We now ask at which biaxial strain in the (001) plane the volume per atom of Ta2O5 (Pmmn) reaches 13.813 Å³, to within 0.030 Å³, and we answer this with calculations using PET-MAD-S 1.6 in UPET. The calculations, however, can be carried out only at 0, +0.75, +1.5 and +2.25 %, so any answer has to come from among these settings.

At +1.5 %, the first calculation gives a value of 14.153 Å³. To correct a value that is too high, we use the fact that stretching a crystal usually gives it more volume. It points to +0.75 % as the next setting, for which we find 13.954 Å³. If we draw a straight line through the last two results, it meets the target at roughly +0.22 %. We therefore run at 0 %, the closest setting available, and obtain 13.806 Å³. Since this is within the tolerance of the target, the search ends at this point.